Sought: a crystal, out of 8 crystals of space group R-3m that contain carbon, whose density of states near the Fermi level is within 0.020 states/eV per atom of 0.494 states/eV per atom. Method: rev-vdW-DF2. Program: VASP. One candidate per run. Earlier calculations give the following values of the mean nearest-neighbour distance for the candidates.

```
candidate,mean nearest-neighbour distance (Å)
CrPC,2.06
NbPC,2.28
Zr2Ti2C3N,2.22
FePC,1.99
CrAlC,2.16
Nb2CS2,2.34
Zr2Hf2C3N,2.29
CrBC,1.78
```

Trend for crystals of space group R-3m that contain carbon from earlier results: larger mean nearest-neighbour distance, mostly lower density of states near the Fermi level. The search follows this trend.

Run 1: Zr2Ti2C3N, density of states near the Fermi level 0.252 states/eV per atom. This is too low, so a crystal with a smaller mean nearest-neighbour distance is next: FePC, with a mean nearest-neighbour distance of 1.99 Å. It gives 0.488 states/eV per atom. This crystal satisfies the tolerance for the target value 0.494 states/eV per atom, which ends the search after two runs.